Find, with PBEsol in GPAW, the biaxial strain in the (0001) plane that gives AgAu2Sn (P-6m2) a volume per atom of 21.52 Å³ within 0.02 Å³. The available settings are -0.8, 0, +0.8 and +1.6 %, and no others.

The first run, at 0 %, gives 21.23 Å³. Stretching a crystal usually gives it more volume. With the value too low, the search moves to +0.8 %, which gives 21.39 Å³. Drawing a straight line through the last two results gives roughly +1.45 %. The closest setting, +1.6 %, yields 21.51 Å³. The target of 21.52 Å³ is met within the tolerance, and the search stops here.